Value of the biaxial strain in the (100) plane for a chosen volume per atom in ZrTiPb2O6 (P4mm)

At which biaxial strain in the (100) plane does the volume per atom of ZrTiPb2O6 (P4mm) reach 13.733 Å³, within 0.030 Å³? rev-vdW-DF2 calculations in CP2K answer this. Calculations are available only at the following settings: -3, -2, -1 and 0 %.

Starting at 0 %, the value comes out as 13.924 Å³.

It is known that stretching a crystal usually gives it more volume. As the value is too high, the search moves to -1 % and obtains 13.732 Å³.

The target of 13.733 Å³ is thus met within the tolerance, and the search stops here.

Interpolation between the runs places exactly 13.733 Å³ at about -0.99 %.